## Searching crystals with the zinc-blende structure for a given volume per atom

We search 12 crystals with the zinc-blende structure for a volume per atom of 25.5 Å³, within 0.3 Å³. The calculations use RPBE+D3(BJ) in GPAW. One candidate is done at a time. Known beforehand: the mean atomic mass of every candidate.

| candidate | mean atomic mass (u) |
|---|---|
| BP | 20.89 |
| CdTe | 120.00 |
| GaF | 44.36 |
| GaAs | 72.32 |
| ZnSe | 72.18 |
| GaSb | 95.74 |
| InAs | 94.87 |
| AlAs | 50.95 |
| HgS | 116.33 |
| GaP | 50.35 |
| ZnS | 48.72 |
| CdS | 72.23 |

The choice rests on earlier results for crystals with the zinc-blende structure. In these, the mean atomic mass and the volume per atom mostly rise together.

For GaAs, the first candidate, the calculation gives 21.2 Å³. The result is below the target. So the next pick is InAs, with a higher mean atomic mass of 94.87 u. It gives 25.6 Å³. This is the crystal that was sought.